# Screening films with (10-10) faces for a target electron affinity

We searched among 11 films with (10-10) faces for one with an electron affinity of 2.13 eV, within 0.09 eV, calculating the electron affinity with PBE in Quantum ESPRESSO for one candidate at a time.

The table below lists the band gap of each candidate, as known from earlier calculations.

| candidate | crystal structure | film | band gap (eV) |
|---|---|---|---|
| K2PtF6(10-10) | P-3m1 | 20.4 Å | 2.458 |
| Si5PbC6(10-10) | P31m | 14.4 Å | 1.573 |
| AlInSe3(10-10) | R32 | 5.9 Å | 1.193 |
| AlGa5N6(10-10) | P31m | 14.4 Å | 1.953 |
| InAs(10-10) | – | 8 Å, As at the surface | 0.784 |
| CdS(10-10) | wurtzite | 14.6 Å | 1.342 |
| Pb6SeS5(10-10) | P-3m1 | 11.1 Å | 0.869 |
| CdSn2Te3(10-10) | P-3m1 | 3.9 Å | 0.340 |
| ZnSe(10-10) | wurtzite | 7.0 Å | 1.820 |
| GaP(10-10) | wurtzite | 10.1 Å | 1.472 |
| GeC(10-10) | wurtzite | 11.3 Å, H-capped | 2.606 |

Since earlier results for films with (10-10) faces show that a smaller electron affinity is mostly found where the band gap is larger, the search was directed accordingly.

The first candidate, ZnSe(10-10), gives an electron affinity of 3.89 eV. As the value lies above the target, the search continued with GeC(10-10), which has a larger band gap of 2.606 eV and gives 1.79 eV. A straight line through the last two results puts the target at a band gap of about 2.479 eV. Of those left, K2PtF6(10-10) comes nearest (2.458 eV), and it gives 3.35 eV. With the aim of reaching 2.13 eV, the search was guided by a rule that, together with the values computed so far, narrows the band gap of the wanted crystal to between 2.458 eV and 2.606 eV. Since no candidate left untried has a band gap in this window, the search stops at this point. In three runs, the nearest value was 1.79 eV, found for GeC(10-10).